The question here is what biaxial strain in its plane brings the film height of Bi2Te3 (single layer) to 7.476 Å, within 0.009 Å. Runs with r2SCAN in the unnamed plane-wave code are used to find it. Within this data set, results can only be looked up at 0, +0.75, +1.5 and +2.25 %.

The search starts at 0 %, where the result is 7.534 Å. The first run used a setting at one end of the available range, and its value came out too high. Only settings on one side of it remain, so the next run uses +1.5 %. It gives 7.417 Å. From a straight line through the last two points, the target lies at about +0.74 %. The run at +0.75 %, which is closest to that, gives 7.475 Å. This is within the tolerance, so the search ends at +0.75 % with 7.475 Å, after three runs in total.